For Ga2In3As3P2 (R3m), we search for the pressure at which the density equals 5.333 g/cm³ within 0.010 g/cm³. All runs use PET-MAD-S 1.6 in UPET. Only 0, 1, 2 and 3 GPa are available as settings for the runs.

The search begins at 0 GPa, which gives 5.105 g/cm³.

We know that pressure raises the density. With the current value too low, this points to 2 GPa, which yields 5.261 g/cm³.

The linear estimate from the last two runs points to about 2.9 GPa. We run at 3 GPa, the closest available setting, and obtain 5.334 g/cm³.

With this run the target 5.333 g/cm³ is met within the tolerance. The search is complete after three runs.